Which of 9 crystals of space group R3m has a maximum zone-centre phonon frequency without LO shift of 913 cm⁻¹, within 20 cm⁻¹? We calculate the maximum zone-centre phonon frequency without LO shift for one candidate at a time, with PBE in the unnamed plane-wave code. The table below shows the mean nearest-neighbour distance for each candidate, taken from earlier calculations.

| candidate | mean nearest-neighbour distance (Å) |
|---|---|
| B4P3N | 1.823 |
| HgGeSnO | 2.284 |
| ZrAgS2 | 2.643 |
| ZrHfAl4C5 | 2.092 |
| Al2Ga3SbAs4 | 2.502 |
| Al2SbAs | 2.540 |
| In5AsP4 | 2.588 |
| Zr2Hf2N3 | 2.264 |
| Al2Ga3Sb5 | 2.691 |

We draw on earlier results for crystals of space group R3m. In these, a larger mean nearest-neighbour distance mostly means a lower maximum zone-centre phonon frequency without LO shift. That steers the choice.

Candidate one is Al2SbAs. The calculation gives 346 cm⁻¹. The result lies below the target. The next candidate needs a smaller mean nearest-neighbour distance. We take ZrHfAl4C5 (2.092 Å) and get 774 cm⁻¹. We need a higher value, so we move to a smaller mean nearest-neighbour distance. B4P3N has 1.823 Å and gives 959 cm⁻¹. We stop the search after three runs. The results and the rule behind the search say that the wanted crystal should have a mean nearest-neighbour distance between 1.823 Å and 2.092 Å. None of the untried candidates lies there. Among the crystals tried, B4P3N comes closest, at 959 cm⁻¹.